### Locating a target maximum gap near the Fermi level among point defects in crystals that contain indium

The search concerns 13 point defects in crystals that contain indium, of which one with a maximum gap near the Fermi level of 0.46 eV (within 0.05 eV) is wanted. Each maximum gap near the Fermi level is calculated separately with r2SCAN+D3(BJ) in the unnamed plane-wave code.

The distance to the site's neighbours of each candidate is known from earlier calculations and is listed below.

```
candidate    crystal structure                      defect  mean distance to neighbours (Å)
GaInO3                P6_3/mmc  Hg-doped, cell of 40 atoms                           2.2738
Sc2GaIn2N5                  Cm   C-doped, cell of 30 atoms                           2.2761
MgInAg2F7                 Imma  Tl-doped, cell of 44 atoms                           2.1709
Sc7InN8                   C2/m   Y-doped, cell of 48 atoms                           2.3208
GaIn3Te2Se2               P3m1                    8.33% Si                           2.5629
Ga3InTeS3                 P3m1  Zn-doped, cell of 32 atoms                           2.3939
InSb               zinc blende  Sc-doped, cell of 32 atoms                           2.8268
In2S3                     R-3c  As-doped, cell of 30 atoms                           2.7139
InSe                       R3m  Pd-doped, cell of 28 atoms                           2.5070
In2Si2O7                  C2/m  Zr-doped, cell of 44 atoms                           2.1115
GaInTeSe                   R3m   I-doped, cell of 28 atoms                           2.8361
GaInAs2                   P3m1  Zn-doped, cell of 32 atoms                           2.4271
InGaZnO4                   R3m   N-doped, cell of 28 atoms                           2.1363
```

For point defects in crystals that contain indium, a larger distance to the site's neighbours has mostly been found together with a smaller maximum gap near the Fermi level. The next candidate is chosen on this basis.

A maximum gap near the Fermi level of 1.63 eV is obtained for the first candidate, C-doped Sc2GaIn2N5. As the value is too high, GaIn3Te2Se2 with 8.33% Si is calculated next, its distance to the site's neighbours being larger at 2.5629 Å. The result is 0.43 eV. The target is met by this crystal, so no further candidates are examined.